Calculations with r2SCAN, run in VASP 6.6.1, were used to find the share of Pt replaced by Au that brings the longitudinal speed of sound of Pt (fcc) to 3.87 km/s, allowing a deviation of 0.05 km/s. Calculations for this entry are available only at 0, 25, 50, 75 and 100 %.

The opening run is made at 50 % and comes out at 3.57 km/s. This is too low, and since a single run does not show which way to go, a second one is made at 25 %, giving 3.90 km/s.

The value is close enough to the target of 3.87 km/s, which ends the search after two runs. Between the runs, the value should pass through exactly 3.87 km/s at about 27.3 %.